**A search of crystals of space group I-4 for a given band gap**

Which of 11 crystals of space group I-4 has a band gap of 2.86 eV, within 0.20 eV? To find out, the band gap was calculated for one candidate after another with mBJ in VASP. Prior to the calculations reported here, each structure was relaxed with PBE.

The mean atomic mass was already available for all the candidates and is listed below.

| candidate | mean atomic mass (u) |
|---|---|
| Hg2SnSe4 | 119.4 |
| Zr2HfSiO8 | 43.1 |
| InTlCu2S4 | 71.8 |
| LuV2BiO8 | 51.2 |
| LaScNb2O8 | 41.5 |
| Hf5GeN8 | 76.9 |
| BaSrZrHfO6 | 59.1 |
| ZrHfTi2O8 | 41.1 |
| GaInCu2Se4 | 78.4 |
| GaInAg2S4 | 66.1 |
| SnSiO4 | 35.1 |

Earlier results for crystals of space group I-4 show that those with a higher mean atomic mass mostly have a smaller band gap, and this was used to guide the choice of candidates. For the first candidate, InTlCu2S4, the band gap is 0.00 eV. The value is below the target, so the next candidate has a lower mean atomic mass. This is SnSiO4 (35.1 u), which gives 5.35 eV. A linear estimate based on the last two results suggests a mean atomic mass of about 52.2 u. Of the remaining crystals, LuV2BiO8 (51.2 u) lies nearest to this, and its result is 2.90 eV. As this falls within the tolerance, this crystal is the one sought, and no further crystals were examined.